## Which biaxial strain in the (0001) plane gives the target strain normal to the plane in Zr2CdHgS6 (R32)

Aim: find the biaxial strain in the (0001) plane at which Zr2CdHgS6 (R32) has a strain normal to the plane of -2.191 %, within 0.200 %. Method: PBEsol, run in VASP. The choice is restricted to -1.6, -0.8, +0.8 and +1.6 %.

Starting at +0.8 %, the value comes out at -1.076 %.

The value so far is too high. Since a crystal that is stretched in a plane usually gets thinner across it, the next setting is +1.6 %, on the side this points to. It gives -2.130 %. This is close enough, and the search ends.